Which pressure sets the volume per atom of Fe3Co2Cu7 (P-4m2) to a given value

For Fe3Co2Cu7 (P-4m2), I searched for the pressure that gives a volume per atom of 10.5 Å³ within 0.1 Å³, using PBEsol in GPAW. Only 0, 4, 8 and 16 GPa can be run, and nothing in between.

At 8 GPa the result is 10.9 Å³. The last value is too high, and pressure lowers the volume per atom. The next setting is therefore 16 GPa, with a result of 10.5 Å³. That is close enough to 10.5 Å³ to be within the tolerance, so no further runs are needed.